The question here is which biaxial strain in the (11-20) plane brings the density of ReWSe2S2 (P-6m2) to 8.91 g/cm³ within 0.03 g/cm³, and we address it with PBE+D3(BJ) in GPAW. Runs were possible at -1.6, -0.8, 0, +0.8 and +1.6 % and at no other settings, which limits the question to these points.

We begin at 0 %, which yields 9.05 g/cm³. The value so far was too high. Because stretching a crystal usually lowers its density, the next run used +0.8 %, which gave 8.93 g/cm³. That is close enough to the target of 8.91 g/cm³, and the search is complete after two runs.